Our target is a density of 4.883 g/cm³ for NaSbO3 (R-3), within 0.007 g/cm³. We vary the biaxial strain in the (0001) plane and calculate each setting with PBEsol in VASP. We restrict the search to -1, -0.5, 0, +0.5 and +1 %, since the setup allows runs at these settings only.

We begin with a run at 0 %, which gives 4.863 g/cm³.
The current value is too low, and stretching a crystal usually lowers its density. The next run therefore uses -1 % and returns 4.931 g/cm³.
A straight line through the last two runs reaches the target at about -0.29 %. The nearest available setting is -0.5 %, and it gives 4.897 g/cm³.
Neither -0.5 % nor 0 % reaches the tolerance, although 4.883 g/cm³ lies between their results. The search therefore stops with -0.5 % as the nearest setting, giving 4.897 g/cm³, and estimates by a straight line that the target falls at about -0.29 %.